Steering the maximum zone-centre phonon frequency without LO shift of Ba2HfTiO6 (P4/mmm) with the pressure

The maximum zone-centre phonon frequency without LO shift of Ba2HfTiO6 (P4/mmm) should come to 779 cm⁻¹, within 4 cm⁻¹. The question is which pressure achieves this, and CHGNet 0.3.0 calculations in the chgnet package settle it. Runs were possible at a fixed set of values, namely 0, 3, 6, 9 and 12 GPa.

The search begins at 0 GPa, which gives 706 cm⁻¹.
The first result, from an end of the range, was too low. All remaining settings lie on one side of it. The next choice is 3 GPa. That run returns 725 cm⁻¹.
A straight line through the last two runs reaches the target at about 11.5 GPa. The nearest available setting is 12 GPa, which gives 779 cm⁻¹.
The value falls within the tolerance. With three runs, the search is complete.